Task: find, among 9 crystals of three elements, a crystal whose minimum optical phonon frequency is 23 cm⁻¹ (tolerance 4 cm⁻¹). Method: PBEsol, program: VASP, one candidate per run.

Earlier calculations give the bulk modulus for each candidate, as listed below.

| candidate | structure | bulk modulus (GPa) |
|---|---|---|
| HfWTe8 | P422 | 40 |
| Sc3AlPb | Pm-3m | 50 |
| Hg5Te4S | Imm2 | 44 |
| Sr3SiO | Pm-3m | 53 |
| ZnHgS2 | P-4m2 | 69 |
| GaInP2 | R3m | 73 |
| TaBeSi | P6_3/mmc | 191 |
| HfTaN | P4/nmm | 225 |
| WSiGe | P4/nmm | 209 |

Within crystals of three elements, earlier results show that candidates with a higher bulk modulus mostly have a higher minimum optical phonon frequency. The next candidate is chosen accordingly. We start with Sr3SiO. The result is 70 cm⁻¹. To lower the result, Hg5Te4S is taken next, with a lower bulk modulus of 44 GPa. It gives 18 cm⁻¹. Too low, so a higher bulk modulus is chosen: Sc3AlPb, at 50 GPa. Result: 25 cm⁻¹. Sc3AlPb meets the target with 25 cm⁻¹, after three runs.